The task is to determine the thickness of a film with (110) faces that brings the band gap of AgIO4 (I-42m) to 0.60 eV, allowing a deviation of 0.04 eV. Each run is a PBEsol calculation in CP2K. Structural relaxation was carried out separately, with PBE, prior to these calculations. Consider only 3.7, 7.4, 11.1 and 14.7 Å, since runs at any other setting are not possible here.

The first run, at 3.7 Å, gives 1.21 eV. At the outermost setting the value is too high. The remaining candidates all lie on one side, and the next is 11.1 Å. This run gives 0.51 eV. The target lies between the results at 3.7 Å and 11.1 Å. The next run is therefore at 7.4 Å, between them. It gives 0.60 eV. Since this agrees with the target 0.60 eV within the tolerance, the search stops here.